The task is to determine the shear strain between [001] and [110] that brings the minimum direct gap of ZnTe (zinc blende) to 1.073 eV ± 0.010 eV, by calculations with PBEsol in the unnamed code. No setting other than 0, +2.25, +4.5 and +6.75 % is available for a run.

Run one is made at 0 % and gives 1.238 eV. A value too high at the extreme setting leaves settings on one side only. Of these, +2.25 % comes next. Its result is 1.160 eV. By a linear estimate from the two most recent runs, the target lies at about +4.8 %. At +4.5 %, the nearest available setting, the result is 1.076 eV. This is within the tolerance, and the search ends.